Problem: which of 13 crystals that contain tellurium has a density of 6.1 g/cm³, within 0.1 g/cm³? I calculate the density with PET-OMAD-S in UPET 0.3.1, one candidate at a time.

I use the known mean atomic mass of the candidates, given in the following table.

\begin{tabular}{lrr}
\hline
candidate & structure & mean atomic mass (u) \\
\hline
Pb2TeSe & P-4m2 & 155 \\
PtGeTeSe & P4/mmm & 119 \\
CdCu2SnTe4 & Aem2 & 109 \\
Cd4TeSe2S & Cm & 96 \\
MgZnTe2 & R-3m & 86 \\
Mg8Te3Se4S & R-3m & 58 \\
Sn2TeSe & P4/mmm & 111 \\
Zn2TeSe & P3m1 & 84 \\
Zn3Hg3Te5Se & P3m1 & 126 \\
AlAgSiTe2Se2 & C2 & 82 \\
PtGe4Te2Se3 & R3m & 98 \\
GaIn3Te4 & I422 & 116 \\
SrLi3GaTe4 & P-43m & 77 \\
\hline
\end{tabular}

In earlier results for crystals that contain tellurium, the density is mostly higher when the mean atomic mass is higher. This tells me which candidate to try. For MgZnTe2, my first candidate, I obtain 5.9 g/cm³. The result is below the target. Next I try Cd4TeSe2S, whose mean atomic mass is higher (96 u), and obtain 5.6 g/cm³. Contrary to the rule of thumb, Cd4TeSe2S brings me further from the target. I note that the mean atomic mass is not all that counts and carry on. Since that falls short, I pick CdCu2SnTe4, with the higher mean atomic mass of 109 u. Its result is 6.1 g/cm³. That matches the target of 6.1 g/cm³ within the tolerance, so I stop here.